Which of 12 crystals of three elements has a shear modulus of 71.6 GPa, within 2.0 GPa? The shear modulus is calculated with SOGGA in VASP 6.6.1, one candidate at a time.

For each candidate, the mean nearest-neighbour distance from earlier calculations is as follows.

\begin{tabular}{lr}
\hline
candidate & mean nearest-neighbour distance (Å) \\
\hline
InAgSe2 (I-42d) & 2.5958 \\
AgSi2P3 (Cm) & 2.2540 \\
CaCuBi (half-Heusler) & 2.8396 \\
CuSi2P3 (Imm2) & 2.2222 \\
LaLuO3 (P-6m2) & 2.2848 \\
W2S5O (I4/mmm) & 2.1643 \\
MgBe3Se4 (P-43m) & 2.2859 \\
CaCuBi (Pnma) & 2.8329 \\
AgInTe2 (I-42d) & 2.7487 \\
TeSeO6 (R-3) & 1.8273 \\
Mg3BeSe4 (P-43m) & 2.3736 \\
Y3AlO6 (R3) & 2.0268 \\
\hline
\end{tabular}

Earlier results for crystals of three elements show that a larger mean nearest-neighbour distance mostly goes with a lower shear modulus. This guides the choice among the candidates. For CuSi2P3, the first candidate, the shear modulus is 54.2 GPa. Too low, hence a smaller mean nearest-neighbour distance. W2S5O, at 2.1643 Å, gives 44.7 GPa. The result for W2S5O goes the wrong way, showing that mean nearest-neighbour distance is not all that counts. The search continues. Since the value is too low, the search moves to a smaller mean nearest-neighbour distance: TeSeO6 (1.8273 Å), giving 115.2 GPa. The last two results, joined by a straight line, reach the target at a mean nearest-neighbour distance of about 2.0357 Å. Of the remaining crystals, Y3AlO6 with 2.0268 Å is closest. It gives 70.5 GPa. The value falls inside the tolerance, so the search stops with this crystal.